# A search over crystals of space group Amm2 for a given mean nearest-neighbour distance

We want to find, among 9 crystals of space group Amm2, one with a mean nearest-neighbour distance of 1.9969 Å, give or take 0.0300 Å. I calculate the mean nearest-neighbour distance with PBE in CP2K 2026.2 for one candidate after the other.

The mean atomic mass of each candidate is already known and is listed below.

| candidate | mean atomic mass (u) |
|---|---|
| Ga4Tl4TeSe6S | 108.12 |
| BaZr3Pb2O9 | 64.63 |
| KTi2BiO6 | 43.98 |
| MgCdSn2S4 | 62.80 |
| Zr4In2FeCo2Ni | 82.69 |
| Li2TaNbO6 | 38.37 |
| Si2Pb3C3 | 89.23 |
| KLaZr2O6 | 45.64 |
| Ca2ZrTiO6 | 31.52 |

Among crystals of space group Amm2, a higher mean atomic mass has mostly gone with a larger mean nearest-neighbour distance in earlier results. That helped decide which candidate to try.

First came Ga4Tl4TeSe6S. Its mean nearest-neighbour distance came out at 2.6571 Å. Too high, so the search moved to a lower mean atomic mass. The next candidate, KLaZr2O6 with 45.64 u, gave 2.1991 Å. That is too high, so the next candidate has a lower mean atomic mass: Ca2ZrTiO6, with 31.52 u. It gave 2.0016 Å. Since that is close enough to 1.9969 Å, this crystal is the one the search was meant to find, and the search ends after three runs.